Finding the biaxial strain in the (001) plane that gives a target minimum direct gap for Al3SbAsP (Cm)

Question: at what biaxial strain in the (001) plane does the minimum direct gap of Al3SbAsP (Cm) reach 1.01 eV, within 0.01 eV? I answered this with PBEsol calculations in Quantum ESPRESSO. The setting can only take the values 0, +1.5, +3 and +4.5 %.

First run, at +1.5 %: 0.86 eV.

The value is below target. To find the direction, a second run at +4.5 % gives 1.00 eV. This meets the target within the tolerance. Total: two runs.